Here the search runs over 10 crystals that contain indium: the aim is a maximum zone-centre phonon frequency without LO shift of 635.3 cm⁻¹, within 20.0 cm⁻¹, and each candidate is calculated on its own with vdW-DF-cx in SIESTA. The table that follows sets out the volume per atom for each candidate, taken from earlier calculations.

```
candidate             volume per atom (Å³)
In2Si (antifluorite)                 25.40
InCuO2 (P6_3/mmc)                    14.03
Sc2GaInSe6 (R3)                      24.09
VInP2Br2 (P-6m2)                     23.08
GaInCu2O4 (P-3m1)                    12.57
InTe (P6_3/mmc)                      35.60
Ga3InTe2Se2 (P3m1)                   28.90
TiIn (CsCl type)                     18.95
InAs (zinc blende)                   29.09
AlIn2P3 (P-3m1)                      19.55
```

Previous results for crystals that contain indium suggest a useful rule: where the volume per atom is larger, the maximum zone-centre phonon frequency without LO shift is mostly lower. The search makes use of this.

The search opens with InAs, and the result is 210.2 cm⁻¹. The last result is too low. Going to a smaller volume per atom means InCuO2, with 14.03 Å³, and its result is 694.0 cm⁻¹. The last result is too high. Going to a larger volume per atom means TiIn, with 18.95 Å³, and its result is 217.5 cm⁻¹. So the search stops short. Taken together with the rule that has guided it, the results so far place the wanted volume per atom between 14.03 Å³ and 18.95 Å³, and not one of the candidates left to try lies there. Of everything calculated, InCuO2 came nearest, with 694.0 cm⁻¹.